At which share of Ta replaced by V does the formation energy of TaNbC2 (C2/m) come to -0.56 eV/atom, within 0.01 eV/atom? We answered this with PBEsol calculations in VASP. Only 0, 33.3, 66.7 and 100 % are available as settings for the runs.

Starting at 0 %, we obtain -0.66 eV/atom. The first run, at one end of the range of settings, gave a value below the target. All remaining settings lay on one side of it. We therefore ran 33.3 % next, which gave -0.61 eV/atom. A straight line through the last two runs points to about 67 %. The run at 66.7 %, the nearest setting, gives -0.57 eV/atom. This lies within the tolerance, which ends the search after three runs.